The search is among 13 films that contain aluminium. The target is a minimum direct gap of 4.333 eV, within 0.100 eV. Calculations are made singly, with r2SCAN+D3(BJ) in the unnamed plane-wave code.

Earlier calculations give the following values of mean nearest-neighbour distance for the candidates.

```
candidate         crystal structure                     film  mean nearest-neighbour distance (Å)
Al2SbP(11-20)                   R3m                    6.2 Å                               2.4162
AlGaInAs3(010)                 Imm2                    8.3 Å                               2.4668
ScAlO3(11-20)                   R3c                    5.1 Å                               1.8796
AlGa2N3(110)                      –  10 Å, Al at the surface                               1.8723
AlGa2P3(010)                   Imm2                   11.7 Å                               2.3302
AlN(11-20)                 P6_3/mmc                    5.0 Å                               1.8733
ZnAlInO4(11-20)                 R3m                    8.2 Å                               1.8996
ScAl2InN4(11-20)               P3m1                    5.0 Å                               1.9124
Y2ScAlO6(11-20)               P-6m2                    7.1 Å                               1.9615
Al2InAsN2(11-20)               P3m1                    5.2 Å                               1.9779
Al2O3(10-11)                   R-3c                    4.0 Å                               1.7196
Sc4AlGaN6(010)                 C2/m                    9.2 Å                               2.0523
AlInBiAs(11-20)                 R3m                   20.1 Å                               2.5610
```

It has been found for films that contain aluminium that, where the mean nearest-neighbour distance is larger, the minimum direct gap is mostly smaller. This guides the search.

The search begins with AlN(11-20). It gives 2.599 eV. The value is too low. The next candidate, Al2O3(10-11), has a smaller mean nearest-neighbour distance (1.7196 Å). For it, 4.330 eV is obtained. The target of 4.333 eV is met by this crystal. The search stops here.